Which strain along [100] under uniaxial stress puts the band gap of K2Hg3Ge2S8 (C2) at 2.351 eV, within 0.003 eV? Calculations with HSE06@PBE in GPAW settle it. The structures were relaxed with PBEsol beforehand. Runs are only available at -3, -1.5, 0, +1.5 and +3 %.

The first run, at -1.5 %, gives 2.408 eV. Too high. With one point the direction is unclear, so a second run at 0 % gives 2.374 eV. A straight line through the last two runs reaches the target at about +1.0 %. The nearest available setting is +1.5 %, which gives 2.360 eV. The last two runs, joined by a straight line, put the target near +2.5 %. The closest available, +3 %, gives 2.352 eV. So the answer is +3 %, giving 2.352 eV for a target of 2.351 eV, found in four runs.